**Tuning the volume per atom of LuNiSb (half-Heusler) by share of Lu replaced by Y**

This search looks for the share of Lu replaced by Y giving LuNiSb (half-Heusler) a volume per atom of 20.37 Å³, with a tolerance of 0.05 Å³. Each run is an r2SCAN calculation in the unnamed code. For reference, the available settings are 0, 25, 50, 75 and 100 %, and no others.

Starting at 100 %, the result is 21.14 Å³. As the opening run used the end-most setting and the result was too high, the search can only go one way from here. 75 % gave 20.89 Å³. On a straight line through the last two results, the target would lie at about 23 %. The nearest setting to hand is 25 %. It gives 20.36 Å³. That is near enough to 20.37 Å³. Search finished after three runs.